**Finding the biaxial strain in its plane that gives Mo2Te3S (single layer) a chosen band gap**

The question here is at which biaxial strain in its plane the band gap of Mo2Te3S (single layer) reaches 0.91 eV, within 0.03 eV. We answer it with r2SCAN+SOC calculations in the unnamed plane-wave code. The list of possible settings is short: 0, +1.2, +2.4 and +4.8 %. Nothing outside that list can be run.

At 0 %, our first calculation comes out at 1.03 eV.

Since the first run sat at one end of the range and its value was already too high, there is only one direction left to go. So we move to +1.2 %, which gives 0.91 eV.

This result is close enough to the target of 0.91 eV, which ends the search.